There are 12 crystals of four elements to choose from. We want one whose minimum direct gap is 3.7 eV, to within 0.1 eV. The minimum direct gap is calculated for each candidate in turn, with VASP at the mBJ level. The crystal structures were relaxed beforehand with r2SCAN. The table below gives the known mean atomic mass of each candidate.

```
candidate          mean atomic mass (u)
MgZnGa4O8 (F-43m)                 35.47
Pb7Te3Se3S (Cm)                  150.16
Y2Sc2AlN5 (C2/m)                  36.47
ZrSnPb2O6 (P4mm)                  72.03
ZrSnPb2O6 (Fm-3m)                 72.03
ZrHfGe2O8 (P2)                    45.25
Ca2HgB2O6 (R-3m)                  36.21
Ba2ZrSnO6 (Fm-3m)                 58.06
ZnCd2SeS2 (Imm2)                  72.22
CsZnAs3O6 (R3)                    47.19
YScGa2O6 (P-3m1)                  36.93
Rb2NaAlF6 (Fm-3m)                 33.49
```

Earlier results for crystals of four elements show a trend. Those with a higher mean atomic mass mostly have a smaller minimum direct gap. We use this to guide the choice. Candidate 1 is Ba2ZrSnO6. It gives 5.0 eV. This is too high. So we pick a crystal with a higher mean atomic mass: ZnCd2SeS2, at 72.22 u. It gives 2.6 eV. The result is below the target. The next candidate should have a lower mean atomic mass. We take ZrSnPb2O6 (P4mm), whose mean atomic mass is 72.03 u, and get 3.6 eV. This is the crystal the search was after. It took three runs to find it.